Question: which of 12 crystals that contain bismuth has a mean nearest-neighbour distance of 1.9641 Å, within 0.0300 Å? The mean nearest-neighbour distance is calculated with PET-MAD-S 1.6 in UPET, one candidate at a time. Known beforehand: the mean atomic mass of every candidate.

| candidate | structure | mean atomic mass (u) |
|---|---|---|
| LiHg2Bi | Heusler | 154.3 |
| Be3GaBi2P | P-6m2 | 78.0 |
| Hg2GeSnBi3P | P1 | 156.3 |
| GaIn2Bi3 | Imm2 | 154.4 |
| CsRb3Ag2Bi2F12 | P-4m2 | 62.5 |
| GeSnBi2Te5 | Cm | 138.6 |
| Ba2BiSbO6 | R-3 | 70.1 |
| CuBiS2 | R3m | 84.2 |
| Ti3Bi4O12 | C2/m | 61.7 |
| Al2InBi3 | P3m1 | 132.6 |
| BiSb | R3m | 165.4 |
| Al2BiSb | P-4m2 | 96.2 |

Earlier results for crystals that contain bismuth show a trend. Those with a higher mean atomic mass mostly have a larger mean nearest-neighbour distance. This guides the choice.

1. Start with Hg2GeSnBi3P. Result: 2.5993 Å.
2. The last result is too high. So a crystal with a lower mean atomic mass is next: Be3GaBi2P, with 78.0 u. It gives 2.3942 Å.
3. The result is above the target. So the next pick is Ti3Bi4O12, with a lower mean atomic mass of 61.7 u. It gives 1.9846 Å.

That is close enough to 1.9641 Å. This crystal is the answer.